**Finding the strain along [110] under uniaxial stress that gives AlP (zinc blende) a target uniaxial stress**

This page tracks a search for the strain along [110] under uniaxial stress that brings the uniaxial stress of AlP (zinc blende) to -2.0 GPa within 0.2 GPa, with each run done in VASP at the PBEsol level. The calculations can only be carried out at -1.6, -0.8, +0.8 and +1.6 %, so the answer has to come from among these settings.

The first run, at -0.8 %, gives -1.0 GPa. Our current value is too high. Physics points the way here: more stretching needs more tensile stress. Following that, we moved to -1.6 % and obtained -2.0 GPa. That is close enough to the target of -2.0 GPa, and no further runs are needed.